The strain along [1-100] under uniaxial stress is varied for ZnAlSbTe (R3m). The aim is a density of 4.917 g/cm³, with a tolerance of 0.005 g/cm³. VASP 6.6.1 computes each run with PBEsol. We can run the calculation at -2, -1, 0, +1 and +2 %, and at no other setting.

At 0 %, the first run yields 4.949 g/cm³. The value so far is too high. We know that stretching a crystal usually lowers its density. The next setting is therefore +2 %. It gives 4.904 g/cm³. A straight line through the last two runs reaches the target at about +1.4 %. The nearest available setting is +1 %. It gives 4.927 g/cm³. The search ends without a match. Neighbouring settings +1 % and +2 % bracket the target 4.917 g/cm³. Both results lie outside the tolerance. Setting +1 % comes closest, with 4.927 g/cm³. Interpolating between the two gives about +1.4 %.